I wanted to find the pressure at which CdS (zinc blende) has a density of 4.91 g/cm³ (tolerance 0.01 g/cm³), so I ran GPAW with rSCAN at several settings. Of all the settings, only 0, 0.5, 1 and 2 GPa are open to me for runs.

At 0 GPa, the first result was 4.76 g/cm³. The value so far was too low. Since pressure raises the density, I knew which side to go to, and the next run at 1 GPa gave 4.83 g/cm³.

Following a straight line through the last two results, I expected the target near 2.14 GPa. So I tried 2 GPa, the nearest setting, and got 4.91 g/cm³. That falls within the tolerance, so I did not need further runs. It took three runs in all.